**Dependence of the band gap of Ga2O3 (R-3c) on strain along [0001] under uniaxial stress**

The aim is to find the strain along [0001] under uniaxial stress at which the band gap of Ga2O3 (R-3c) reaches 4.844 eV, within 0.010 eV. This is determined by calculations with GLLB-SC in GPAW. Before these calculations, the structures had been relaxed with r2SCAN. The admissible settings for a run are limited to -2, -1, 0, +1 and +2 %.

Starting at 0 %, the calculation gives 4.911 eV.

This value is too high, and a single run does not show which way to go. A second run is therefore made at +1 %, giving 4.843 eV.

This satisfies the tolerance. In total the search comprised two runs.

An interpolation between the runs gives about +0.99 % for exactly 4.844 eV.